Calculations with MACE-MPA-0+D3(BJ) in MACE are made for one candidate after another, to find which of 12 films with (11-20) faces has a surface energy of 0.646 J/m² within 0.060 J/m². Values of mean nearest-neighbour distance from prior calculations are available for all candidates:

| candidate | crystal structure | film | mean nearest-neighbour distance (Å) |
|---|---|---|---|
| InAs(11-20) | wurtzite | 6.5 Å | 2.631 |
| GaInS3(11-20) | R3c | 12.7 Å | 2.307 |
| ZrZnO3(11-20) | R3c | 10.6 Å | 1.988 |
| Ga4CdSb4S(11-20) | R3m | 6.4 Å | 2.551 |
| ScAlGaN3(11-20) | P3m1 | 6.4 Å | 1.893 |
| Ga3B2SbAs4(11-20) | R3m | 7.7 Å | 2.265 |
| MnCdSe2(11-20) | R3m | 8.6 Å | 2.529 |
| NaBiS2(11-20) | R-3m | 4.0 Å | 2.587 |
| LiNbO3(11-20) | R3c | 10.4 Å | 1.901 |
| ZnTe(11-20) | wurtzite | 8.7 Å | 2.616 |
| ScInN2(11-20) | R-3m | 4.9 Å | 2.219 |
| ScGaN2(11-20) | P3m1 | 10.2 Å | 1.945 |

Within films with (11-20) faces, earlier data show that crystals with a larger mean nearest-neighbour distance mostly have a lower surface energy. This is used to direct the search.

1. For the first candidate, LiNbO3(11-20), the surface energy is found to be 1.304 J/m².
2. As the value is above the target, ScInN2(11-20) is tried next, having a larger mean nearest-neighbour distance (2.219 Å). It yields 2.378 J/m².
3. With ScInN2(11-20), the value moved the wrong way, despite the guide. The mean nearest-neighbour distance does not account for everything, and further candidates are calculated. Since the result is too high, InAs(11-20) is chosen next for its larger mean nearest-neighbour distance of 2.631 Å. The result is 0.635 J/m².

The calculation for InAs(11-20) gives 0.635 J/m², which meets the target after three runs.